This search looked for the strain along [0001] under uniaxial stress that gave GeSb4Te7 (P-3m1) a minimum direct gap of 0.262 eV, within 0.007 eV. The minimum direct gap was calculated with GLLB-SC, using GPAW 26.7.0. Before these calculations, all structures had been relaxed with rev-vdW-DF2. For this question, the available settings were -1, -0.5, 0, +0.5 and +1 %, and each run used one of these values.

The first run, at 0 %, gave 0.320 eV.

The value was above the target. Since one run could not show the direction, a second run was made at +0.5 %, which gave 0.358 eV.

The direction was wrong. A run on the other side, at -0.5 %, gave 0.293 eV.

From a straight line through the two most recent runs, the target lay at about -0.98 %. The next run was made at -1 %, the nearest available setting, and gave 0.264 eV.

This was within the tolerance of the target, so the search ended.

Every calculation mentioned so far is shown in the table below, listed in the order in which it was run.

| strain (%) | minimum direct gap (eV) |
|---|---|
| 0 | 0.320 |
| 0.5 | 0.358 |
| -0.5 | 0.293 |
| -1 | 0.264 |